Setting the volume per atom of SiO2 (P6_3/mmc) by adjusting the share of Si replaced by Ge

At which share of Si replaced by Ge does SiO2 (P6_3/mmc) attain a volume per atom of 19.53 Å³ within 0.20 Å³? I address this question with revPBE+D3(BJ) in VASP. Calculations were feasible at 0, 25, 50, 75 and 100 % and at no other setting.

At 75 %, the first calculation yields 20.76 Å³.
This is too high, and a single run does not show which direction to take, so I run a second calculation at 25 %. It gives 18.35 Å³.
From a linear estimate based on the last two runs, I expect the target near 49 %. I run the closest available setting, 50 %, and obtain 19.52 Å³.
This matches the target of 19.53 Å³ within the tolerance, so I stopped the search after three runs.

The table below lists all runs described above, in the order in which I performed them.

\begin{tabular}{lr}
\hline
share replaced (\%) & volume per atom (Å³) \\
\hline
75 & 20.76 \\
25 & 18.35 \\
50 & 19.52 \\
\hline
\end{tabular}